It is to be determined which of 11 crystals that contain aluminium reaches a formation energy of -3.152 eV/atom, with a tolerance of 0.100 eV/atom. The calculations are run one candidate at a time in VASP 6.6.1, with PBEsol. For reference, volume per atom is listed below for all candidates, taken from calculations made earlier.

| candidate | volume per atom (Å³) |
|---|---|
| AlIn7Sb5N3 (P3m1) | 25.976 |
| Al5InAs3P3 (Cm) | 22.398 |
| LuMn4Al8 (I4/mmm) | 14.099 |
| La2AlGaO6 (P4/mbm) | 11.213 |
| Al6MoO12 (R-3) | 9.060 |
| Ti2AlSn (P6_3/mmc) | 18.001 |
| TiAlAu (P6_3/mmc) | 15.926 |
| NbAlSiC (R3m) | 13.085 |
| Al2CuRu (P4/mmm) | 13.069 |
| AlGaIn4Bi4P2 (C222) | 31.368 |
| Al2SbAs (Pmn2_1) | 25.944 |

For crystals that contain aluminium, earlier results indicate that the formation energy is mostly higher when the volume per atom is larger. This trend was applied when selecting candidates.

NbAlSiC is calculated first, and its formation energy comes out as -0.251 eV/atom. Too high a value is found, so the search moves to a smaller volume per atom. For La2AlGaO6, with 11.213 Å³, -3.125 eV/atom is obtained. This crystal matches the target of -3.152 eV/atom within the tolerance and is taken as the result of the search.